At which biaxial strain in the (100) plane does the minimum direct gap of LuYSi2O7 (C2/m) come to 5.49 eV, within a tolerance of 0.01 eV? Calculations with r2SCAN, carried out in VASP 6.6.1, are used to answer this. Runs were possible at -1.5, -1, -0.5 and 0 % only, and the discussion below is confined to these settings.

Beginning at -0.5 %, the first run returns 5.39 eV. The result is too low. Since one run alone does not indicate the direction in which to proceed, a further calculation follows at 0 %, which yields 5.34 eV. Linear estimation from the two latest runs suggests a setting of about -1.50 %. The nearest available choice, -1.5 %, is calculated next and yields 5.49 eV. As this value is within the tolerance of the target, the search is concluded, having required three runs in total.

All calculations discussed in this section are summarised below in chronological order.

| strain (%) | minimum direct gap (eV) |
|---|---|
| -0.5 | 5.39 |
| 0 | 5.34 |
| -1.5 | 5.49 |